Target: a minimum direct gap of 0.83 eV (within 0.04 eV) for In2SeS (P-3m1). The biaxial strain in the (0001) plane is varied and each setting is calculated with PBE+D3(BJ) in VASP. Calculations are available only at -4.5, -3, -1.5 and 0 %.

The first run, at 0 %, gives 0.57 eV. Because the first run, at the end of the range, gave too low a value, all remaining candidates lie on one side. The next is -3 %, with a result of 1.08 eV. A straight line through the last two runs reaches the target at about -1.5 %. The nearest available setting, -1.5 %, gives 0.82 eV. This is within the tolerance of the target, and the search ends after three runs.